# Pressure as a control on the lattice parameter c of Hf3Nb2N5 (R-3m)

I now ask what pressure brings the lattice parameter c of Hf3Nb2N5 (R-3m) to 38.81 Å, allowing a tolerance of 0.03 Å. To find out, I carried out a series of r2SCAN calculations in VASP 6.6.1. Calculations are available only at the following settings: 0, 3, 6 and 12 GPa.

I started the search at 12 GPa, where the value comes out as 38.38 Å. The search has so far produced a value that is too low. As pressure usually shortens the lattice parameters, the setting to try next is 3 GPa. Its result is 38.73 Å. A straight line through the last two runs reaches the target at about 0.9 GPa. The nearest available setting is 0 GPa, and there I obtain 38.86 Å. Between 0 GPa and 3 GPa, which are adjacent among the available settings, the result passes through 38.81 Å, but neither setting gives a value within the tolerance. I therefore report 0 GPa as the closest, with 38.86 Å. Linear interpolation places the target at about 1.2 GPa.